This search looked for the strain along [1-100] under uniaxial stress that brought the mean nearest-neighbour distance of SiC (R3m) to 1.8932 Å, with a tolerance of 0.0010 Å, using PBEsol in VASP 6.6.1. The set of settings at which runs could be made was restricted to -3, -1.5, 0, +1.5 and +3 %.

The first run, at +1.5 %, gave 1.8905 Å. The run left the value too low. As stretching a crystal usually moves its atoms apart, the setting was moved to +3 %, and the result was 1.8938 Å. The result lay close enough to the target of 1.8932 Å, so the search stopped here.